# AlGa2InAs4 (Pm): strain along [010] under uniaxial stress for a specified volume per atom

This search finds the strain along [010] under uniaxial stress for which AlGa2InAs4 (Pm) reaches a volume per atom of 24.36 Å³, with a tolerance of 0.02 Å³. Runs use PET-MAD-S 1.6 in UPET. Permitted settings for the runs are 0, +0.8, +1.6 and +2.4 %. Intermediate values are not available.

The first run, at 0 %, gives 24.15 Å³.

Stretching a crystal usually gives it more volume. As the value is too low, +1.6 % is the next setting to try. It gives 24.35 Å³. The target is met within the tolerance, which ends the search.